This search aims to identify, among 11 crystals of space group Cm, one whose volume per atom equals 12.233 Å³ within 0.600 Å³. The volume per atom of each candidate is computed individually with r2SCAN in the unnamed code.

Values of mean atomic mass, already available for each candidate, are as follows.

| candidate | mean atomic mass (u) |
|---|---|
| Ti4SN4O | 29.6 |
| Ga5As4P | 67.9 |
| AlGa6In5Sb9As3 | 97.5 |
| Al5As4P | 46.6 |
| MgCd3O4 | 53.2 |
| MgZn4CdO6 | 41.2 |
| Zr4SiGe7 | 75.1 |
| In5As4P | 90.5 |
| MgZnCdO3 | 41.7 |
| GaInSbAs | 95.3 |
| Zr2HfTiSi8 | 52.8 |

In earlier results for crystals of space group Cm, the volumes per atom and mean atomic masses mostly rise together: a higher mean atomic mass goes with a larger volume per atom. The search draws on this.

The first calculation concerns MgZnCdO3. Its volume per atom comes out at 13.176 Å³. To bring the result down, a candidate with a lower mean atomic mass is needed. The next calculation is for MgZn4CdO6, with a mean atomic mass of 41.2 u, and gives 12.465 Å³. The result matches the target of 12.233 Å³ within the tolerance, so this crystal is the one sought, found after two runs.